Among 9 films with (10-10) faces, we look for one with a surface energy of 1.2 J/m² within 0.1 J/m². MACE-MPA-0 calculations in MACE 0.3.16 handle one candidate after the other.

Earlier calculations supply these values of the mean nearest-neighbour distance for the candidates:

| candidate | crystal structure | film | mean nearest-neighbour distance (Å) |
|---|---|---|---|
| MnPdGe(10-10) | P-62m | 4.1 Å | 2.5921 |
| MgZnO2(10-10) | R-3m | 3.5 Å | 1.9949 |
| Fe2Si(10-10) | P-3m1 | 10.1 Å | 2.3637 |
| InN(10-10) | wurtzite | 12.4 Å | 2.1468 |
| CsCaBr3(10-10) | P6_3/mmc | 6.7 Å | 3.0625 |
| FeNi(10-10) | R-3m | 4.4 Å | 2.3984 |
| Ta2NbO6(10-10) | P-3m1 | 9.4 Å | 1.9894 |
| LaZnNi(10-10) | P-62m | 6.2 Å | 2.6732 |
| Sn3Se2S(10-10) | P-3m1 | 10.8 Å | 2.7926 |

The search draws on a trend from earlier results: films with (10-10) faces with a larger mean nearest-neighbour distance mostly have a lower surface energy. The search begins with FeNi(10-10), which gives 2.1 J/m². Since the value is too high, we move to a larger mean nearest-neighbour distance and calculate Sn3Se2S(10-10) (2.7926 Å), which yields 0.2 J/m². A linear estimate from the last two results places the target near a mean nearest-neighbour distance of 2.5851 Å. The closest remaining candidate is MnPdGe(10-10), at 2.5921 Å, which yields 1.2 J/m². This is the crystal the search looks for, so the search stops.